Calculations with HSE06 in the unnamed code were run one candidate at a time to find which of 12 crystals that contain strontium gives a mean nearest-neighbour distance of 2.37 Å within 0.03 Å.

Known values of the mean atomic mass for the candidates are tabulated below.

<table>
<tr><th>candidate</th><th>mean atomic mass (u)</th></tr>
<tr><td>Ba2SrRuO6 (R-3)</td><td>55.9</td></tr>
<tr><td>SrPbO3 (cubic perovskite)</td><td>68.6</td></tr>
<tr><td>Ba3SrNb2O9 (P-3m1)</td><td>55.3</td></tr>
<tr><td>Sr2AgPt (R3m)</td><td>119.5</td></tr>
<tr><td>SrTaO3 (cubic perovskite)</td><td>63.3</td></tr>
<tr><td>Sr2ScBiO6 (R-3)</td><td>52.5</td></tr>
<tr><td>BaSrCuO3 (Pmmm)</td><td>56.1</td></tr>
<tr><td>SrCuSeF (P4/nmm)</td><td>62.3</td></tr>
<tr><td>Ba2SrS3 (Immm)</td><td>76.4</td></tr>
<tr><td>BaSrO2 (P4/mmm)</td><td>64.2</td></tr>
<tr><td>SrCaLiPt (Cm)</td><td>82.4</td></tr>
<tr><td>SrGa2Ag3 (P6/mmm)</td><td>91.8</td></tr>
</table>

The candidates were ordered using a trend found in earlier results for crystals that contain strontium: those with a higher mean atomic mass mostly had a larger mean nearest-neighbour distance.

Ba3SrNb2O9 was calculated first. Its mean nearest-neighbour distance came out at 2.16 Å. Since the value fell short of the target, SrPbO3 was chosen for its higher mean atomic mass of 68.6 u. The result was 2.28 Å. A straight line through the last two results put the target at a mean atomic mass of about 78.6 u. Of the remaining candidates, Ba2SrS3 came nearest (76.4 u) and gave 3.10 Å. Result: no crystal found. The rule used for the search, together with the results obtained, indicated a mean atomic mass between 68.6 u and 76.4 u. None of the candidates not yet tried lay within those limits. The closest was SrPbO3, at 2.28 Å. In total, three runs were made.